Finding the strain along [001] under uniaxial stress that gives Cu3SbSe4 (I-42m) a chosen volume per atom

Our question: at what strain along [001] under uniaxial stress does the volume per atom of Cu3SbSe4 (I-42m) reach 22.758 Å³, within 0.007 Å³? We answer it with AM05 calculations in SIESTA. We can only run the calculation at a fixed set of settings. These are -1, 0, +1 and +2 %.

Our starting point is 0 %. There the value is 22.736 Å³.
So far the value is too low. Since stretching a crystal usually gives it more volume, the search moves to +1 %. That run gives 22.773 Å³.
No setting reaches the target. The target of 22.758 Å³ lies between the results for 0 % and +1 %, which are neighbours, but neither is within the tolerance. The closest is +1 %, with 22.773 Å³. A straight line between the two results reaches the target at about +0.6 %.